The target is a mean nearest-neighbour distance of 3.279 Å for BaSe (rock salt), with a tolerance of 0.001 Å. We vary the strain along [111] under uniaxial stress and compute each setting with PBEsol in the unnamed code. The setup permits runs at 0, +1.2, +2.4 and +3.6 %. No intermediate or further settings enter the calculation.

Starting at 0 %, we find 3.274 Å.

So far the value is too low. We know that stretching a crystal usually moves its atoms apart. The next run therefore uses +2.4 % and returns 3.284 Å.

A straight line through the two latest runs points to about +1.2 %. The closest available setting, +1.2 %, returns 3.279 Å.

We accept +1.2 %, which gives 3.279 Å and thus meets the target after three runs.